A crystal with an effective electron mass of 0.67 mₑ (tolerance 0.01 mₑ) is sought among 11 crystals of four elements. Each candidate is calculated in turn, using PBE in VASP.

From earlier calculations, the band gap is available for every candidate. These values are tabulated below.

```
candidate	band gap (eV)
ZnAl6SnN8 (Pm)	2.240
YScAl3N5 (Imm2)	1.069
Sr2ZrHfO6 (I4/m)	3.823
ScTaAl2O7 (Cmmm)	1.990
La2YAlO6 (P-6m2)	3.446
MgZnSiO4 (Imma)	2.959
Rb3NaLi4S4 (P-43m)	2.275
ScAg3Cl4F2 (I4/mmm)	2.627
ZrHfGe2O8 (C2/m)	1.399
AlGa4In3N8 (R-3m)	0.506
KNaMg2As2 (P4mm)	0.896
```

Earlier results for crystals of four elements show that those with a larger band gap mostly have a larger effective electron mass. This trend, which holds for crystals of four elements, was used to guide the choice.

ZnAl6SnN8 is calculated first: 0.26 mₑ. This is too low, so a crystal with a larger band gap is taken next: Sr2ZrHfO6, with 3.823 eV. It gives 0.67 mₑ. The crystal sought is therefore this one. No further candidates were examined.